### Crystals that contain sulfur: screening for a target maximum zone-centre phonon frequency without LO shift

We search 14 crystals that contain sulfur for one with a maximum zone-centre phonon frequency without LO shift of 521.50 cm⁻¹, within 10.00 cm⁻¹, and calculate the maximum zone-centre phonon frequency without LO shift with SevenNet-l3i5 in SevenNet for one candidate at a time. For every candidate, the mean atomic mass is known in advance. The table lists it.

| candidate | mean atomic mass (u) |
|---|---|
| MnCoS (half-Heusler) | 49 |
| MgCdS2 (P3m1) | 50 |
| ZnIn2S4 (I-4) | 60 |
| Hg6Se5S (R3) | 136 |
| HfAgS2 (R3m) | 88 |
| ZrS2 (P4_2/nmc) | 52 |
| HgSO4 (F-43m) | 49 |
| InAg2BS4 (I-4) | 59 |
| Mg3Cd3SeS5 (P3m1) | 54 |
| Zn5Hg2SeS6 (R3m) | 71 |
| Pb7SeS6 (R3m) | 123 |
| Zn6Te4SeS (P3) | 84 |
| Zn5Sn2SeS6 (R3m) | 60 |
| BeCdSeS (Pmm2) | 58 |

Among crystals that contain sulfur, a higher mean atomic mass mostly goes with a lower maximum zone-centre phonon frequency without LO shift, according to earlier results. The search uses this to pick candidates. Our first calculation, for Hg6Se5S, yields a maximum zone-centre phonon frequency without LO shift of 220.92 cm⁻¹. To bring the value up, we take HfAgS2, a crystal with a lower mean atomic mass of 88 u. The result is 290.77 cm⁻¹. The result is too low, so we move to a crystal with a lower mean atomic mass: BeCdSeS, with 58 u. It gives 518.41 cm⁻¹. With 518.41 cm⁻¹, BeCdSeS reaches the target of 521.50 cm⁻¹. The search takes three runs.